# Finding the biaxial strain in the (001) plane that gives AlCl3 (C2/m) a desired density

This section seeks the biaxial strain in the (001) plane at which AlCl3 (C2/m) attains a density of 2.44 g/cm³, to within 0.01 g/cm³, using PBE+D3 as implemented in SIESTA 5.4.2. Calculations are available only at -0.75, 0, +0.75 and +1.5 %, so the answer can be given only in terms of these settings.

The search begins at 0 %, where the calculation yields 2.41 g/cm³. The value obtained so far is too low, and since stretching a crystal usually lowers its density, the next run was placed at -0.75 %, which gave 2.44 g/cm³. Since this agrees with the target of 2.44 g/cm³ within the tolerance, no further runs are needed.